We search 11 crystals that contain tantalum for one with an effective hole mass of 2.159 mₑ, allowing 0.090 mₑ either way. Each candidate is calculated on its own, with PBE in CP2K.

Each candidate's band gap is known from earlier calculations, as shown in this table:

| candidate | band gap (eV) |
|---|---|
| TaCuN2 (R-3m) | 0.733 |
| Cs2TaNbO6 (P4/mmm) | 1.285 |
| ScTa2GaO8 (Imm2) | 2.330 |
| LuTaO4 (I-4m2) | 2.562 |
| TaVO4 (R-3m) | 0.673 |
| Ta3NbN4 (C2) | 0.497 |
| Ba2TaBiO6 (Pmm2) | 1.949 |
| Ca2TaInO6 (P4/mmm) | 1.236 |
| LiTaNbAgO6 (C2) | 2.372 |
| TaNbO5 (Pmm2) | 2.043 |
| TaNbAs2O8 (Pm) | 2.075 |

We can use a trend seen in earlier results for crystals that contain tantalum. Those with a larger band gap mostly have a larger effective hole mass, which tells us where to look.

The first candidate is TaNbAs2O8, which gives 2.020 mₑ. That is too low, so next we try a crystal with a larger band gap: LiTaNbAgO6, whose band gap is 2.372 eV. It gives 2.418 mₑ. Too high. So we look for a smaller band gap and choose ScTa2GaO8, at 2.330 eV. Its result is 2.048 mₑ. Here the search comes to an end without a hit. To see why, look at the range: based on what we have computed and the rule behind the search, the band gap should sit between 2.330 eV and 2.372 eV. Every candidate still left lies outside it. Of the crystals we did compute, ScTa2GaO8 came closest, with 2.048 mₑ.